Calculations with PET-MAD-S 1.6+D3(BJ), performed in UPET, are used to find the biaxial strain in the (100) plane at which Ba3TiSn2O9 (P4/mmm) has a density of 6.71 g/cm³, allowing a deviation of 0.02 g/cm³. Calculations are available only at the settings -1.6, -0.8, 0, +0.8 and +1.6 %.

The first run, at −0.8 %, gives 6.95 g/cm³.

The value so far is too high. Since stretching a crystal usually lowers its density, the next run used 0 %, which gave 6.87 g/cm³.

The last two results, joined by a straight line, point to about +1.60 %. Since the nearest available setting is +1.6 %, the next run is made there. It gives 6.72 g/cm³.

This is close enough to the target of 6.71 g/cm³, and the search stops.